The question is which of 14 films that contain phosphorus has an electron affinity of 4.19 eV, to within 0.09 eV. Candidates are calculated one after the other with HSE06@PBE in GPAW 26.7.0. All calculations start from structures that had been relaxed with r2SCAN.

Previous calculations have determined the band gap of all candidates. The table gives these results.

```
candidate	crystal structure	film	band gap (eV)
Mg3P2(111)	Pn-3m	10.4 Å	2.1
Al4GaP5(100)	Imm2	7.8 Å	2.2
AlGa4As4P(100)	Imm2	6.0 Å	0.9
Sr3P4(010)	Fdd2	4.3 Å	2.0
BP(10-10)	wurtzite	13.8 Å	1.3
AlP(11-20)	wurtzite	7.7 Å	2.7
BaCd2P2(11-20)	P-3m1	4.5 Å	1.7
Al4AsP3(010)	Cm	5.9 Å	1.1
AlGa2InP4(010)	Cm	5.9 Å	1.9
AlGa4P5(100)	Imm2	3.9 Å	2.7
Al3Ga2P5(010)	Cm	3.9 Å	2.9
Ga6Sb2AsP3(100)	C2	6.1 Å	1.0
Ga6As5P(010)	Cm	11.9 Å	1.6
Al2GaAsP2(010)	Imm2	5.9 Å	1.1
```

In films that contain phosphorus, the electron affinity and the band gap have mostly varied in opposite directions in earlier results. The search relies on this tendency when choosing candidates.

1. The first candidate is Al3Ga2P5(010). Its electron affinity comes out as 3.45 eV.
2. The target lies above this value. The next crystal should have a smaller band gap, and Al4GaP5(100), at 2.2 eV, is chosen. Its result is 3.98 eV.
3. A straight line through the last two results puts the target at a band gap of about 1.9 eV. Of the remaining candidates, AlGa2InP4(010) comes nearest, with 1.9 eV. It gives 4.19 eV.

This crystal meets the target of 4.19 eV within the tolerance. Three runs were needed in total.